For CdSi2SnO6 (C2/c), the biaxial strain in the (001) plane giving an effective electron mass of 1.64 mₑ (within 0.01 mₑ) is determined by TPSS calculations in VASP. The underlying structures come from a prior relaxation with r2SCAN. Calculations are available only at -1.2, 0, +1.2 and +2.4 %.

A first run at +1.2 % gives 1.68 mₑ. The result exceeds the target, but one run cannot show the direction. A second run, at +2.4 %, yields 1.65 mₑ. This satisfies the target within tolerance, and the search ends.